Using LDA in Quantum ESPRESSO 7.5, we look for the biaxial strain in the (0001) plane at which the mean nearest-neighbour distance of BN (P6_3/mmc) comes to 1.451 Å, with a tolerance of 0.001 Å. We can only run the calculations at -0.5, 0, +0.5 and +1 %.

The search starts at 0 %, where the result is 1.436 Å. The current value is too low, and stretching a crystal usually moves its atoms apart. The next setting is therefore +1 %. It returns 1.451 Å. The search stops here, with two runs in total, because this value matches 1.451 Å closely enough.